## Choosing the biaxial strain in the (0001) plane that gives Sb2Te3 (R-3m) a wanted strain normal to the plane

This search concerns Sb2Te3 (R-3m) and its strain normal to the plane. The target is −3.322 %, with a tolerance of 0.300 %. The setting to vary is the biaxial strain in the (0001) plane, and the runs use PBE+D3(BJ) in VASP. The available settings are limited to -3, -1.5, +1.5 and +3 %.

The first run is at +1.5 %. It gives −1.599 %.

At this point the value is too high. The relevant fact is that a crystal that is stretched in a plane usually gets thinner across it. This points to +3 % as the next setting. The run gives −3.197 %.

That meets the target of −3.322 %. No further runs are needed.